The task: find the share of Al replaced by B at which AlP (zinc blende) has a density of 2.3 g/cm³, within 0.1 g/cm³. We calculate with PBEsol in ABINIT. Runs are available at 0, 25, 50, 75 and 100 % and at no other setting, so the answer must be one of these.

The first run, at 50 %, gives 2.6 g/cm³. Too high. With only one run we lack a direction, so we calculate at 0 % and find 2.3 g/cm³. The result matches 2.3 g/cm³ within the tolerance, which ends the search.